# Finding a crystal with a chosen elastic constant C13 among crystals that contain rhenium

We look for a crystal with an elastic constant C13 of 41.8 GPa, give or take 0.7 GPa, among 8 crystals that contain rhenium. The calculations use PET-MAD-S 1.6 in UPET 0.3.1 and are done for one candidate at a time. Before the search, we gather the formation energy of each candidate from earlier calculations into a table.

```
candidate   structure  formation energy (eV/atom)
Re3WTe4S4         R3m                      -0.489
TaRe3Te4S4        R3m                      -0.577
TiRe3Te4S4        R3m                      -0.630
ReW7            P-4m2                       0.100
ReWS6          P4/mmm                       0.022
Re3MoTe4S4        R3m                      -0.531
NbRe3Te4S4        R3m                      -0.589
MgReN2       P6_3/mmc                      -0.548
```

For crystals that contain rhenium, earlier results suggest that the elastic constant C13 tends to be higher when the formation energy is higher. We let this guide the search.

Starting with ReWS6, we find an elastic constant C13 of 54.6 GPa. The result is above the target. The next candidate should have a lower formation energy, so we take Re3MoTe4S4 (-0.531 eV/atom) and obtain 41.5 GPa. We have found the crystal we were looking for, which ends the search.